Out of 12 films with (11-20) faces, which one comes to an electron affinity of 3.00 eV, within 0.10 eV? We check the candidates one after another with PBE+D3 in SIESTA. The structures themselves were not relaxed in these calculations. That step had been done earlier with PBE. From previous calculations, the candidates have these values of band gap:

| candidate | crystal structure | film | band gap (eV) |
|---|---|---|---|
| Cs3HBr2(11-20) | P-6m2 | 7.3 Å | 2.72 |
| Na6BiSb(11-20) | P-6m2 | 10.9 Å | 0.37 |
| InBSbP(11-20) | P3m1 | 3.9 Å | 0.95 |
| Ga5As3P2(11-20) | R3m | 6.0 Å | 0.43 |
| ZnHgTeS(11-20) | R3m | 8.6 Å | 1.37 |
| Al2AsP(11-20) | R3m | 7.9 Å | 1.29 |
| NaLaSeO(11-20) | R3m | 16.0 Å | 1.86 |
| AlInP2(11-20) | R3m | 6.1 Å | 0.62 |
| Al2InN3(11-20) | P3m1 | 8.1 Å | 1.09 |
| AlCuNCl(11-20) | P3m1 | 6.5 Å | 1.55 |
| Al4BiSbAs2(11-20) | R3m | 4.3 Å | 1.69 |
| MgZnO2(11-20) | P3m1 | 4.9 Å | 2.27 |

For films with (11-20) faces, earlier results show that band gap and electron affinity tend to move in opposite directions: a larger band gap mostly means a smaller electron affinity. We use this to pick the next candidate.

The first candidate is Cs3HBr2(11-20), with an electron affinity of 0.37 eV. That is too low, so the next pick has a smaller band gap: Al2InN3(11-20), at 1.09 eV. It gives 3.97 eV. On a straight line through the last two results, the target falls at a band gap of about 1.53 eV. So we try AlCuNCl(11-20), the closest one left at 1.55 eV, and get 3.60 eV. A straight line through the last two results puts the target at a band gap of about 2.30 eV. Of the crystals left, MgZnO2(11-20) comes closest, at 2.27 eV, and it gives 3.06 eV. That settles it: this crystal is the one we were after.